### Which of the films that contain antimony has the wanted surface energy?

Among 9 films that contain antimony, we look for one with a surface energy of 0.523 J/m², within 0.030 J/m². The surface energy is calculated with AM05 using SIESTA, for one candidate after another.

Each candidate's mean nearest-neighbour distance has been calculated before, and the values are summarised below.

| candidate | crystal structure | film | mean nearest-neighbour distance (Å) |
|---|---|---|---|
| GaIn2Sb3(11-20) | P3m1 | 6.8 Å | 2.76 |
| Ca2SbBr(11-20) | P-6m2 | 10.6 Å | 3.04 |
| SbAs(11-20) | R3m | 8.1 Å | 2.70 |
| NiCuSb2(10-10) | P-3m1 | 10.5 Å | 2.53 |
| Cs5Sr2Sb3(100) | I4/mmm | 11.7 Å | 3.58 |
| InNi2Sb(100) | Pmn2_1 | 5.7 Å | 2.55 |
| ZnSnSb2(110) | I-42d | 8.8 Å | 2.70 |
| PdBiSb(001) | P-1 | 12.6 Å | 2.77 |
| InCu2Sb(11-20) | P-6m2 | 12.6 Å | 2.58 |

The choice is guided by earlier results for films that contain antimony. In these, a larger mean nearest-neighbour distance mostly comes with a lower surface energy.

We begin with Cs5Sr2Sb3(100). Its surface energy comes out as 0.288 J/m².

That is too low, so the next candidate should have a smaller mean nearest-neighbour distance: Ca2SbBr(11-20), at 3.04 Å. It gives 0.109 J/m².

With Ca2SbBr(11-20), the value moved away from the target rather than towards it. The mean nearest-neighbour distance alone does not decide the outcome, so the search goes on. As the value falls short of the target, a crystal with a smaller mean nearest-neighbour distance is chosen next. This is ZnSnSb2(110), at 2.70 Å, and the result is 0.516 J/m².

This crystal therefore meets the target, and the search stops after three runs.